The minimum direct gap of La2ScInO6 (P2_1/c) as a function of biaxial strain in the (001) plane

The question here: at what biaxial strain in the (001) plane does the minimum direct gap of La2ScInO6 (P2_1/c) reach 6.18 eV, within 0.03 eV? We answer it with HSEsol calculations in the unnamed code. The crystal structures had been relaxed beforehand, using PBEsol. Calculations can be done at -2.4, -1.2, 0, +1.2 and +2.4 % and at no other settings.

At -2.4 %, the first result is 6.31 eV. We started at the edge of the range and landed too high. From here the search can only go one way, so we try -1.2 %. This gives 6.18 eV. This is within the tolerance, and no further runs are needed.